Finding the pressure that gives CuRuWMo (Pmm2) its desired Fermi velocity

At which pressure does the Fermi velocity of CuRuWMo (Pmm2) reach 3.97 ×10⁵ m/s, within 0.01 ×10⁵ m/s? Calculations with PBEsol in VASP are used to answer this question. Within this study, a crystal can be computed at 0, 2.5, 5, 7.5 and 10 GPa only.

Starting at 5 GPa gives a value of 4.01 ×10⁵ m/s. Because the value is above the target and its trend is not yet known, the next run is placed at 0 GPa. It gives 3.94 ×10⁵ m/s. The two latest results, joined by a straight line, suggest about 2.1 GPa. At 2.5 GPa, the closest available value, the calculation gives 3.97 ×10⁵ m/s. This meets the target within the tolerance, and three runs were needed in all.

All runs mentioned in the preceding account appear in the table below, listed in the order in which they were performed.

```
pressure (GPa)  mean Fermi velocity (×10⁵ m/s)
5                                         4.01
0                                         3.94
2.5                                       3.97
```